## Finding the strain along [110] under uniaxial stress that gives ZrSO (P4/nmm) the wanted maximum zone-centre phonon frequency without LO shift

I need the strain along [110] under uniaxial stress at which ZrSO (P4/nmm) has a maximum zone-centre phonon frequency without LO shift of 571.53 cm⁻¹, with a tolerance of 0.40 cm⁻¹. To find it I ran PBEsol calculations in VASP at several settings. My runs are limited to 0, +1, +2 and +3 %.

At 0 % the result is 568.08 cm⁻¹. I began at one end of the available settings. The value was too low, so the only settings left to try were on one side, and I continued with +1 %. It gave 571.36 cm⁻¹. The result is within tolerance of the target, so no further runs are needed. Total: two runs.